Matching a required elastic constant C11 within crystals that contain potassium

Among 10 crystals that contain potassium, we look for one whose elastic constant C11 equals 16.86 GPa within 2.00 GPa. UPET 0.3.1 calculates the elastic constant C11 at the PET-MAD-S 1.6 level for one candidate at a time.

The following table gives the mean nearest-neighbour distance of the candidates, taken from earlier calculations.

```
candidate,structure,mean nearest-neighbour distance (Å)
KLiPbN2,P-4m2,2.333
K2Na3F5,I4/mmm,2.316
KBaI3,P4/mbm,3.475
KZrPBr2,P-6m2,2.747
K2AgF4,I4/mmm,2.277
K4PCl,P-6m2,3.186
K2AgAs,P6_3/mmc,3.071
KAlF4,I-4m2,1.868
K2SnI6,Fm-3m,3.141
KTlBr2,P-3m1,3.318
```

The choice draws on earlier results for crystals that contain potassium: where the mean nearest-neighbour distance is larger, the elastic constant C11 is mostly lower. We start with KZrPBr2, which gives 62.32 GPa. Too high. The next choice is KBaI3, with a larger mean nearest-neighbour distance of 3.475 Å, and it returns 15.57 GPa. This crystal satisfies the target of 16.86 GPa within the tolerance, and the search closes after two runs.